**Looking through crystals of space group P6/mmm for a given mean nearest-neighbour distance**

We have 13 crystals of space group P6/mmm and want one whose mean nearest-neighbour distance is 2.69 Å, give or take 0.03 Å. We calculate the mean nearest-neighbour distance for one candidate after another with r2SCAN in GPAW 26.7.0.

For each candidate, the mean atomic mass is already known. Here it is:

```
candidate  mean atomic mass (u)
MgCo6Si6                  42.03
LaPt5                    185.72
NaAlPt3                  127.04
In2Ni3Au                 100.45
PtGe2                    113.45
Li3N                       8.71
TlBi2                    207.45
LiCu2                     44.68
MgCo6Sn6                  83.86
TlAs2                    118.07
LuB2                      65.53
SrCu5                     67.56
IrPb                     199.71
```

For crystals of space group P6/mmm, earlier results tell us something useful: when the mean atomic mass is higher, the mean nearest-neighbour distance is mostly larger too. So we let the mean atomic mass steer the search.

Our first calculation, for TlBi2, gives a mean nearest-neighbour distance of 3.34 Å.

That lands too high. We choose In2Ni3Au, which has a lower mean atomic mass of 100.45 u, and get 2.59 Å.

The linear estimate from our last two results points to a mean atomic mass of about 114.72 u. We take PtGe2, nearest at 113.45 u, and get 2.69 Å.

This crystal fits 2.69 Å, and the search ends here after three runs.